**Looking through crystals that contain barium for the right band gap**

To find which of 12 crystals that contain barium has a band gap within 0.200 eV of 1.970 eV, I calculated the candidates in turn with HSE06@PBE, using GPAW 26.7.0. The atomic positions and cells were taken from a prior PBEsol relaxation.

Here are the candidates with their mean atomic mass, which I had beforehand:

```json
[
  {"candidate": "BaSn2PbO6 (Imm2)", "mean atomic mass (u)": 67.79},
  {"candidate": "KBaF3 (cubic perovskite)", "mean atomic mass (u)": 46.68},
  {"candidate": "BaSrNbBiO6 (I-4)", "mean atomic mass (u)": 62.28},
  {"candidate": "BaZr2SnO6 (Pmm2)", "mean atomic mass (u)": 53.45},
  {"candidate": "BaSrZrHfO6 (Pmmm)", "mean atomic mass (u)": 59.07},
  {"candidate": "Ba2TeO5 (C2/c)", "mean atomic mass (u)": 60.28},
  {"candidate": "Ba2LiInO4 (P4/mmm)", "mean atomic mass (u)": 57.55},
  {"candidate": "BaSrHf2O6 (P4/mmm)", "mean atomic mass (u)": 67.79},
  {"candidate": "BaAgF3 (cubic perovskite)", "mean atomic mass (u)": 60.44},
  {"candidate": "BaAg2S2 (P-3m1)", "mean atomic mass (u)": 83.44},
  {"candidate": "BaSrF4 (R-3m)", "mean atomic mass (u)": 50.16},
  {"candidate": "KBaHfNbO6 (F-43m)", "mean atomic mass (u)": 54.38}
]
```

The choice was guided by earlier results on crystals that contain barium: those with a higher mean atomic mass mostly have a smaller band gap.

The first crystal I calculated was BaSrF4, which gave 8.857 eV.

That was too high. I tried BaAg2S2 next, with a mean atomic mass of 83.44 u, which is higher, and found 1.980 eV.

So this is the crystal I was looking for, and I stopped after two runs.